The target was a band gap of 1.76 eV, within 0.01 eV, for HfSn3O8 (C2/m), to be reached by choosing the biaxial strain in the (001) plane. The calculations were done with PBEsol in VASP 6.6.1. No runs were possible at settings other than 0, +0.8, +1.6 and +2.4 %.

The starting point was 0 %, where the value came out as 1.89 eV. Starting from an extreme setting gave a value that was too high. With every remaining setting on one side, +0.8 % was tried next, and the result was 1.83 eV. From the last two runs, a linear estimate placed the target near +1.73 %. The closest setting that could be used was +1.6 %, where the value was 1.76 eV. The run at +1.6 % gave 1.76 eV, close enough to 1.76 eV, so no further runs were made. The search took three runs.